The question: at which biaxial strain in the (100) plane does the density of Li4Co3OF8 (Cm) reach 4.089 g/cm³, within 0.010 g/cm³? We answer it with r2SCAN calculations in the unnamed code. Runs are possible only at -2, -1, 0, +1 and +2 %.

Starting at 0 % gives 4.133 g/cm³. The current result is too high. We know that stretching a crystal usually lowers its density. So we move to +2 %. The result there is 4.032 g/cm³.

The linear estimate from the last two runs is about +0.9 %. We take +1 %, the closest available setting. The result is 4.083 g/cm³. This meets the target of 4.089 g/cm³. The search took three runs.